Target: a lattice parameter b of 6.11 Å within 0.01 Å for PdPtGe2 (Pmc2_1). Variable: share of Ge replaced by Si. Calculations: PBEsol, GPAW 26.7.0. Given: calculations can be carried out at 0, 25, 50, 75 and 100 % and at no intermediate or further setting.

First result, at 75 %, is 6.04 Å.

Below the target, with no direction known from a single run. Run 2, at 50 %: 6.09 Å.

Not yet at the target, though moving toward it. Run at 0 %: 6.14 Å.

Estimate (straight line, last two runs): 30 %. Available setting closest to it: 25 %, with 6.11 Å.

This is within the tolerance, and the search ends.